Using LDA in GPAW, I looked for the biaxial strain in the (001) plane that brings the volume per atom of Sr2TiSnO6 (P4mm) to 12.36 Å³, to within 0.02 Å³. Keep in mind that we can run it at 0, +0.75, +1.5 and +2.25 %, and at no other setting.

Starting at 0 %, the result was 12.25 Å³. The value so far is too low. Since stretching a crystal usually gives it more volume, the next setting belongs on the side that corrects this, so I tried +1.5 %, which gives 12.49 Å³. A linear estimate from the last two runs gives about +0.69 %. The next run was therefore at +0.75 %, the nearest available setting, with a result of 12.37 Å³. That meets the target within the tolerance, so there was no need to go further. In all, the search used three runs.